Finding a target band gap among crystals that contain scandium

The question here was which of the 12 crystals that contain scandium reaches a band gap of 1.00 eV to within 0.20 eV. I used PBE in VASP 6.6.1 and calculated the candidates one after the other. All structures were taken from an earlier relaxation with r2SCAN. Before calculating anything, I listed the known mean atomic mass of every candidate.

| candidate | structure | mean atomic mass (u) |
|---|---|---|
| LuScTi2O7 | C2/c | 39 |
| ScAlO3 | R3c | 24 |
| YScO3 | R-3c | 36 |
| Y3Sc4N7 | R3m | 39 |
| YScInN3 | I4mm | 48 |
| ScGaInN3 | I4mm | 45 |
| ScAsO4 | I-4 | 31 |
| Sc2Si2B | I4/mmm | 31 |
| YSc2Ga2InN6 | Cm | 43 |
| Sr2ScNbO6 | P4/mmm | 41 |
| LuScTi2O7 | C2/m | 39 |
| LuScSi2O7 | C2 | 35 |

Earlier results for crystals that contain scandium show that those with a higher mean atomic mass mostly have a smaller band gap. I used this to guide my choice. I started with YScInN3, which gave 0.66 eV. Because the result was too low, I looked for a lower mean atomic mass and chose ScGaInN3 at 45 u. I got 0.89 eV. I took this crystal as the answer, having made two runs.